**Screening crystals of space group I-42m for a target elastic constant C13**

For 12 crystals of space group I-42m, the elastic constant C13 is computed candidate by candidate with PBE in the unnamed plane-wave code until one reaches 133.0 GPa within 4.0 GPa. The formation energy of the candidates, known from previous calculations, is listed below.

| candidate | formation energy (eV/atom) |
|---|---|
| Na3BiO4 | -1.28 |
| Li2CdGeSe4 | -0.77 |
| Be3CdO4 | -2.09 |
| MgBe3O4 | -2.61 |
| ZnBe3O4 | -2.32 |
| Be3HgO4 | -1.84 |
| Zr2GeSnO8 | -2.45 |
| CdAg2GeSe4 | -0.31 |
| NiPb3P4 | 0.08 |
| Be3CoO4 | -2.11 |
| GaCd2CuS4 | -0.60 |
| CaBe3O4 | -2.50 |

Among crystals of space group I-42m, previous calculations indicate that those with a higher formation energy mostly have a lower elastic constant C13, which is used to select the next candidate.

Initial candidate: Be3CoO4, with 143.4 GPa. This is above the target, so the next candidate has a higher formation energy: Be3HgO4, with a formation energy of -1.84 eV/atom. It gives 126.8 GPa. Linear estimate: formation energy of about -1.94 eV/atom. Among the remaining candidates, Be3CdO4 (-2.09 eV/atom) is nearest and yields 132.3 GPa. This is the crystal that was sought, and the search ends.